Among 10 crystals that contain bismuth, I looked for one with a formation energy of 0.40 eV/atom within 0.10 eV/atom, calculating the formation energy with LDA in VASP for one candidate at a time. From earlier calculations, I compiled the volume per atom of all candidates, as listed below.

```json
[
  {"candidate": "LuAl2BiO6 (P4/mmm)", "volume per atom (Å³)": 9.87},
  {"candidate": "LiHf2BiO6 (R3)", "volume per atom (Å³)": 12.44},
  {"candidate": "AlNi2Bi (Pmn2_1)", "volume per atom (Å³)": 14.98},
  {"candidate": "InIrBi (half-Heusler)", "volume per atom (Å³)": 22.36},
  {"candidate": "Cs2LiBiCl6 (P4/mmm)", "volume per atom (Å³)": 28.76},
  {"candidate": "Sr2Bi2Se5 (P-3m1)", "volume per atom (Å³)": 28.10},
  {"candidate": "CdSiBi2 (P3m1)", "volume per atom (Å³)": 32.67},
  {"candidate": "YBiCl2O2 (P2_1/m)", "volume per atom (Å³)": 17.03},
  {"candidate": "Bi4Te3S3 (P2/m)", "volume per atom (Å³)": 28.76},
  {"candidate": "Ba6Na2BiAsO12 (R-3)", "volume per atom (Å³)": 15.90}
]
```

Earlier results for crystals that contain bismuth show that those with a larger volume per atom mostly have a higher formation energy. I used this trend to guide the choice of candidates.

My first calculation was for LuAl2BiO6, giving -3.03 eV/atom. Since the result is below the target, the next candidate was CdSiBi2, with a larger volume per atom of 32.67 Å³. This gave 0.35 eV/atom. The crystal thus meets the criterion, and the search was complete after two runs.